**Finding the biaxial strain in the (100) plane that gives Ba2SrTi3O9 (P4mm) a target density**

At which biaxial strain in the (100) plane does the density of Ba2SrTi3O9 (P4mm) reach 5.673 g/cm³, within 0.020 g/cm³? You answer this with PBEsol calculations in Quantum ESPRESSO. For this task, you pick your runs from -1.5, 0, +1.5 and +3 % and from nothing else.

The first run, at 0 %, gives 5.789 g/cm³. The current value is too high. From physics we know that stretching a crystal usually lowers its density, so +1.5 % is the sensible next choice. It yields 5.675 g/cm³. That meets the target within the tolerance. The search ends here, after two runs.